I ask which of 16 crystals of space group Amm2 that contain copper has a transverse speed of sound of 2.706 km/s, within 0.060 km/s, and calculate the transverse speed of sound for one candidate at a time with PET-OMat-S in UPET. The following table collects the volumes per atom of the candidates, taken from earlier calculations.

```
candidate     volume per atom (Å³)
FeCuBC                       8.468
TiAl2CoCu2                  13.223
Fe4NiCu2Pt                  12.273
MgCuO2                      11.166
Co3Cu3Sn2                   13.548
Ca2CuGe                     24.961
Cu5RhMo2                    13.226
Cu4Hg2GeSnS8                21.142
Al3NiCuPt                   13.381
CuAg3Pd2Sn2                 17.477
FeNiCu5Pt                   12.307
MnCdCu4Sn2S8                21.133
NiCu2Sn                     13.844
Ni2CuAu3Sn2                 17.206
CoCu                        11.346
Al3NiCuRu                   12.944
```

I choose candidates with the help of earlier results for crystals of space group Amm2 that contain copper: in these, the volume per atom and the transverse speed of sound mostly move in opposite directions, so a larger volume per atom points to a lower transverse speed of sound.

1. MgCuO2 comes first and gives 3.483 km/s.
2. The value exceeds the target. Next comes Ni2CuAu3Sn2, with a larger volume per atom of 17.206 Å³, and it gives 1.456 km/s.
3. From the last two results, a straight line points to a volume per atom of about 13.481 Å³. I take Co3Cu3Sn2, whose volume per atom of 13.548 Å³ is the closest remaining, and get 2.392 km/s.
4. A linear estimate from the last two results places the target near a volume per atom of 12.321 Å³. The closest remaining candidate is FeNiCu5Pt (12.307 Å³). It gives 2.296 km/s.
5. This goes against the rule: FeNiCu5Pt lies further from the target than before. So volume per atom alone does not settle the matter, and I continue. To bring the value up I take CoCu, whose volume per atom of 11.346 Å³ is smaller. It yields 2.676 km/s.

So this is the crystal the search was meant to find.